The goal was to identify which of 9 crystals that contain manganese has a volume per atom of 15.2 Å³ to within 0.2 Å³. For this purpose, the volume per atom was calculated with PBEsol in the unnamed code, one candidate after another.

The known values of the mean atomic mass for the candidates are collected in the following table.

```
candidate	structure	mean atomic mass (u)
MnTlCuN2	P-4m2	70.18
MnFe2NiB2	Fmm2	41.16
Ta2MnCrW2	C2/m	139.42
MnMo	P4/mmm	75.44
Mn2Fe3Pd7	Fmmm	85.20
La2MnCoO6	R-3	48.77
ScMnBC	P4mm	30.68
MnReGe2	P2_1	96.60
HfMn3Fe3Si4Ge2	P1	59.11
```

The choice of candidates was guided by earlier results for crystals that contain manganese, in which a higher mean atomic mass mostly goes together with a larger volume per atom.

The initial calculation, for MnReGe2, gives 13.8 Å³. As the value lies below the target, the search continued with Ta2MnCrW2, which has a higher mean atomic mass of 139.42 u and gives 15.1 Å³. Its value matches the target of 15.2 Å³ within the tolerance, so this is the crystal that was sought.